Which biaxial strain in the (001) plane gives HfSi2GeO8 (Imm2) a density of 6.50 g/cm³? The tolerance is 0.02 g/cm³. Runs with PBEsol in GPAW 26.7.0 settle this. Runs are available only at the following settings: -2, -1, 0, +1 and +2 %.

The search starts at +2 %. The value there is 6.14 g/cm³.

The result up to now is too low. The relevant fact is that stretching a crystal usually lowers its density. This points toward +1 %. At +1 % the value is 6.22 g/cm³.

A straight line through the last two runs reaches the target at about -2.5 %. The nearest available setting is -2 %. It gives 6.49 g/cm³.

The result matches the target of 6.50 g/cm³ within the tolerance. The search stops after three runs.

The table below lists all runs in the order in which they were made.

```json
[
  {"strain (%)": 2, "density (g/cm³)": 6.14},
  {"strain (%)": 1, "density (g/cm³)": 6.22},
  {"strain (%)": -2, "density (g/cm³)": 6.49}
]
```